Which of 10 crystals of two elements has a minimum direct gap of 5.7 eV, within 0.2 eV? I calculate the minimum direct gap candidate by candidate with HSE06 in VASP 6.6.1.

The table below lists the volume per atom of each candidate, taken from earlier calculations.

| candidate | volume per atom (Å³) |
|---|---|
| BaS2 (Immm) | 30.480 |
| Na3P (ReO3 type) | 41.108 |
| BaO (rock salt) | 21.138 |
| HfO2 (P2_1/c) | 11.354 |
| HfO2 (Pca2_1) | 10.939 |
| CdS (zinc blende) | 25.549 |
| SiGe (P3m1) | 21.286 |
| Si7Ge (Pmm2) | 20.350 |
| La2O3 (P-3m1) | 16.311 |
| SiO2 (C2/m) | 8.124 |

In earlier results for crystals of two elements, the ones with a larger volume per atom have mostly shown a smaller minimum direct gap. This guides which candidate I try next.

Run 1: Si7Ge, with a minimum direct gap of 1.3 eV.

The value is below the target. I move to SiO2, whose volume per atom is smaller (8.124 Å³), and obtain 8.2 eV.

Linear estimate from the last two results: the target at a volume per atom near 12.554 Å³. The closest remaining candidate is HfO2 (P2_1/c), with 11.354 Å³, and it yields 5.7 eV.

This is the crystal sought. The search is complete.